Out of 11 crystals of space group R3 that contain selenium, we want the one with a density of 3.494 g/cm³, give or take 0.100 g/cm³. Each candidate gets its own r2SCAN run in VASP.

We don't have to calculate the mean atomic mass. It's already known for every candidate:

| candidate | mean atomic mass (u) |
|---|---|
| Hg3SeS2 | 124.14 |
| Co4Se3S5 | 52.75 |
| K6NbVSe8 | 63.14 |
| K6NbSbSe8 | 67.56 |
| Cd3SeS2 | 80.05 |
| Pd4Se3S5 | 68.57 |
| Na2TaNbSe6 | 79.37 |
| Zn3SeS2 | 56.54 |
| Co4Se7S | 68.38 |
| Cr4Se3S3 | 54.11 |
| ScAl2GaSe6 | 64.25 |

For crystals of space group R3 that contain selenium, a higher mean atomic mass mostly goes with a higher density. That is what earlier results show. So it guides our choice.

Start with Hg3SeS2. It comes out at 7.547 g/cm³.

That's above the target. We go for a lower mean atomic mass: K6NbVSe8, with 63.14 u. Result: 3.277 g/cm³.

From the last two points, a straight line gives a mean atomic mass of roughly 66.24 u. K6NbSbSe8 is closest among the rest, at 67.56 u. We get 3.445 g/cm³.

Good. This is the crystal we wanted.